## A target minimum direct gap among crystals of space group I-42d

Among 12 crystals of space group I-42d, one with a minimum direct gap within 0.10 eV of 0.96 eV is sought. Calculations with PBE in GPAW 26.7.0 are run for one candidate at a time. These calculations start from structures that had already been relaxed with PBEsol. The following table lists the known mean atomic mass of each candidate.

<table>
<tr><th>candidate</th><th>mean atomic mass (u)</th></tr>
<tr><td>SiTe2</td><td>94.43</td></tr>
<tr><td>BeSiN2</td><td>16.28</td></tr>
<tr><td>SiO2</td><td>20.03</td></tr>
<tr><td>LiAlTe2</td><td>72.28</td></tr>
<tr><td>BeSnP2</td><td>47.42</td></tr>
<tr><td>AlCuTe2</td><td>86.43</td></tr>
<tr><td>SiS2</td><td>30.74</td></tr>
<tr><td>MgGeP2</td><td>39.72</td></tr>
<tr><td>SiSe2</td><td>62.01</td></tr>
<tr><td>CuAsSe2</td><td>74.10</td></tr>
<tr><td>ZnCdTe2</td><td>108.25</td></tr>
<tr><td>CdGeP2</td><td>61.75</td></tr>
</table>

Among crystals of space group I-42d, a higher mean atomic mass has mostly gone with a smaller minimum direct gap in earlier results, and the search uses this as a guide. First in line is SiTe2, with a minimum direct gap of 1.50 eV. Too high. The search turns to ZnCdTe2, whose mean atomic mass of 108.25 u is higher, and finds 0.99 eV. That makes it the crystal sought, and the search stops after two runs.